This search goes through 10 crystals of two elements looking for a Young's modulus of 226.9 GPa, within 10.0 GPa. We run AM05 in VASP on one candidate at a time.

The table below collects the mean nearest-neighbour distance of each candidate, taken from earlier calculations.

| candidate | mean nearest-neighbour distance (Å) |
|---|---|
| OsSi (CsCl type) | 2.5378 |
| WO3 (ReO3 type) | 1.9043 |
| In2Pt (antifluorite) | 2.7580 |
| ThNi2 (cubic Laves) | 2.6950 |
| InN (rock salt) | 2.3233 |
| HgTe (zinc blende) | 2.8341 |
| SiGe (R-3m) | 2.3990 |
| MgS (rock salt) | 2.5929 |
| InIr3 (Cu3Au type) | 2.7791 |
| Co3Pt (Cu3Au type) | 2.5445 |

In earlier results for crystals of two elements, those with a larger mean nearest-neighbour distance have tended to show a lower Young's modulus, and we use that to choose the next candidate.

Our first calculation, for In2Pt, gives 85.9 GPa. Too low. Going to a smaller mean nearest-neighbour distance, we tried SiGe (2.3990 Å) and got 136.4 GPa. Since we fell short, the next candidate is InN, whose mean nearest-neighbour distance is smaller at 2.3233 Å. It comes out at 257.5 GPa. We are stopping the search at this point. Based on what we have computed and on the rule we followed, the wanted mean nearest-neighbour distance lies somewhere between 2.3233 Å and 2.3990 Å. None of the candidates still untried sits in that interval. For the record, InN's value of 257.5 GPa was the closest we got.